For SiGe2 (P3m1), the biaxial strain in the (0001) plane is sought at which the mean nearest-neighbour distance equals 2.4166 Å within 0.0010 Å. All runs use Tersoff in LAMMPS. Runs exist for 0, +1.5, +3 and +4.5 % only.

The first run, at 0 %, gives 2.4064 Å.

So far the result is too low, and stretching a crystal usually moves its atoms apart. The search therefore moves to +1.5 %, which gives 2.4171 Å.

The search is complete after two runs, since the result lies within the tolerance.